This section finds the biaxial strain in the (001) plane at which the density of CaF2 (fluorite) comes to 3.07 g/cm³, within 0.01 g/cm³, using calculations with r2SCAN in VASP. Calculations are available only at 0, +1.5, +3 and +4.5 %.

At +4.5 %, the first calculation gives 3.00 g/cm³. The value found up to this point is too low. Stretching a crystal usually lowers its density, so the search moves to +1.5 %, where the result is 3.13 g/cm³. Drawing a straight line through the last two results puts the target near +2.9 %. The run is made at +3 %, the nearest available setting, and gives 3.07 g/cm³. The result is within the tolerance, and with that the search is complete after three runs.